For a set of 12 crystals that contain caesium, the task is to find one with a maximum zone-centre phonon frequency without LO shift of 211.21 cm⁻¹, within 30.00 cm⁻¹. Candidates are calculated one by one with PBEsol in Quantum ESPRESSO.

For each candidate, the mean nearest-neighbour distance was already available from earlier calculations:

| candidate | structure | mean nearest-neighbour distance (Å) |
|---|---|---|
| Cs2SnBr6 | Fm-3m | 2.89 |
| CsSr2AsI2 | P-6m2 | 3.34 |
| Cs2BrCl | P4/mmm | 3.60 |
| Cs2TeCl6 | Fm-3m | 2.80 |
| CsAgO | Cmcm | 2.34 |
| CsCdH3 | cubic perovskite | 2.29 |
| Cs2NaSbCl6 | Fm-3m | 2.87 |
| CsRbNiF6 | F-43m | 2.08 |
| CsKBr2 | P-3m1 | 3.38 |
| Cs3Sb | Fm-3m | 3.90 |
| CsHF2 | I4/mcm | 1.63 |
| Cs2AgSbBr6 | Fm-3m | 2.99 |

For crystals that contain caesium, earlier results show that a larger mean nearest-neighbour distance mostly goes with a lower maximum zone-centre phonon frequency without LO shift, and the choice of candidates followed this trend. We start with Cs2BrCl, which gives a maximum zone-centre phonon frequency without LO shift of 93.97 cm⁻¹. Too low, so a crystal with a smaller mean nearest-neighbour distance is tried: CsKBr2, at 3.38 Å, which gives 124.18 cm⁻¹. The last two results give a linear estimate of about 2.75 Å for the mean nearest-neighbour distance. Among the candidates left, Cs2TeCl6 is closest with 2.80 Å, and its result is 278.79 cm⁻¹. From a straight line through the last two results, the target should lie at a mean nearest-neighbour distance of about 3.05 Å. Cs2AgSbBr6, at 2.99 Å, is the nearest of those left and gives 172.62 cm⁻¹. A linear estimate from the last two results points to a mean nearest-neighbour distance of about 2.92 Å. The closest remaining candidate is Cs2SnBr6, with 2.89 Å, which gives 206.67 cm⁻¹. The result matches the target of 211.21 cm⁻¹ within the tolerance, so this crystal is the one sought.